Screening crystals that contain cadmium for a target band gap

We have 11 crystals that contain cadmium and want the one with a band gap of 0.8 eV, allowing 0.1 eV. The band gap is calculated with mBJ in VASP 6.6.1 for one candidate at a time. Before these calculations, all structures were relaxed with PBE. Before starting, here is the mean atomic mass of every candidate:

```
candidate,mean atomic mass (u)
HfZnCdGeO6 (R3),52.49
ZnCdHgTe3 (P3m1),126.86
Zn3CdO4 (P3m1),46.57
Al2CdTe4 (I-4),96.68
CdSnO3 (Pnma),55.82
CdZnS2 (R3m),60.48
CdHgSeS (P3m1),106.01
Zn2Cd3S5 (R3m),62.83
ZnCd4Te5 (Imm2),115.30
CdHg4Se4S (Imm2),126.27
Zn2CdHgSe4 (P3m1),94.96
```

For crystals that contain cadmium, a higher mean atomic mass mostly goes with a smaller band gap, according to earlier results. This helps us decide which candidate to try.

Our first run is for ZnCd4Te5, which gives 1.7 eV.

The value is too high, so we choose ZnCdHgTe3, which has a higher mean atomic mass of 126.86 u. The calculation gives 0.9 eV.

We are within the tolerance now, so the search stops here with this crystal after two runs.